A crystal with an ionisation energy of 9.69 eV, within 0.04 eV, is sought among 11 films that contain cadmium. One candidate at a time is calculated with HSE06@PBE in GPAW. Before these calculations, the structures were relaxed with PBEsol. Previous calculations give the band gap of all candidates. They are shown in the following table.

```
candidate           crystal structure                    film  band gap (eV)
Zn2Cd2Te3Se(11-20)                  –  9 Å, Se at the surface            2.2
MgCd3Se2S2(010)                    Cm                   4.2 Å            3.2
MgCdSe2(11-20)                   P3m1                   4.3 Å            3.4
ZnCd2Te2Se(11-20)                P3m1                   4.4 Å            2.8
Mg3Cd2O5(010)                    Immm                   8.9 Å            3.1
Zn2CdTe3(100)                   I-4m2                   6.6 Å            2.2
CdBiS2Cl(001)                    Pnma                  12.5 Å            1.9
CaCd2Sb2(0001)                      –  8 Å, Cd at the surface            1.4
CaCdF4(100)                      C2/m                   6.2 Å            6.5
Zn2CdHgS4(11-20)                 P3m1                   5.9 Å            3.0
ZnCd2SeS2(100)                   Imm2                   8.1 Å            2.7
```

Earlier results for films that contain cadmium show that those with a larger band gap mostly have a higher ionisation energy. This guides the choice among the candidates.

The search starts with ZnCd2Te2Se(11-20), which gives 5.96 eV.

This result is too low, so the next candidate should have a larger band gap. It is CaCdF4(100), with a band gap of 6.5 eV, and gives 9.69 eV.

This value is within the tolerance. The search ends with this crystal, after two runs.